For Si2GeSn (P3m1), we seek the biaxial strain in the (0001) plane that brings the strain normal to the plane to 1.296 %, allowing a deviation of 0.100 %. The values come from tblite calculations with GFN1-xTB. Calculations are available at -2, -1, +1 and +2 % and at no other settings.

The first run, at +1 %, gives -0.606 %. The value so far is too low. Since a crystal that is stretched in a plane usually gets thinner across it, the next setting is -1 %, which gives 0.615 %. The linear estimate from the last two runs is about -2.1 %, and the nearest available setting, -2 %, yields 1.293 %. That is close enough to the target of 1.296 %, so no further run is needed.